This search looks for the share of Fe replaced by Al at which Fe2CoNi (P4/mmm) reaches a density of states near the Fermi level of 0.575 states/eV per atom, within 0.010 states/eV per atom. I ran the calculations with PBE in FLEUR MaX-R8.1. Before these calculations, I relaxed all structures with PBEsol. In this setup, runs are possible only at 0, 25, 50, 75 and 100 %.

Starting point: 100 %, result 0.553 states/eV per atom. Because the first result was too low at the extreme setting, only one side of the range is left to search. I took 75 % next and obtained 0.579 states/eV per atom. The result lies within the tolerance of the target, so no further runs are needed.